### The mean nearest-neighbour distance of crystals of three elements and the search for a set value

Which of 15 crystals of three elements has a mean nearest-neighbour distance of 2.599 Å, within 0.030 Å? We calculate the mean nearest-neighbour distance with LDA in VASP 6.6.1, one candidate at a time.

The mean atomic mass is already known for each candidate. The table lists it.

\begin{tabular}{lr}
\hline
candidate & mean atomic mass (u) \\
\hline
AlB2P3 (P3m1) & 23.59 \\
CdCu2O4 (R3m) & 43.36 \\
Li2AgBi (Pm-3m) & 82.68 \\
TiSiC2 (R3m) & 24.99 \\
In3SbP2 (P3m1) & 88.03 \\
Ba2PbO4 (I4/mmm) & 77.98 \\
ZrGaIr4 (F-43m) & 154.97 \\
SrIrGe3 (I4mm) & 99.55 \\
Ru3PbO8 (Cmmm) & 53.20 \\
InCu4Ag (F-43m) & 79.48 \\
MnGeO4 (Cmmm) & 31.93 \\
Ba3VO5 (I4/mcm) & 60.33 \\
LiAuSb (half-Heusler) & 108.56 \\
Sc2GaP3 (P-6m2) & 42.09 \\
GaInSb2 (P-4m2) & 107.02 \\
\hline
\end{tabular}

We use a trend from earlier results. In crystals of three elements, the mean nearest-neighbour distance is mostly larger when the mean atomic mass is higher. The search begins with Ba3VO5, which gives 2.182 Å. Too low. We move to a higher mean atomic mass and pick LiAuSb, whose mean atomic mass is 108.56 u. This gives 2.717 Å. From a straight line through the two most recent points, a mean atomic mass of about 97.92 u is expected to meet the target. Among those left, SrIrGe3 (99.55 u) is nearest, and its result is 2.584 Å. The result is within the tolerance of the target. We have found the crystal.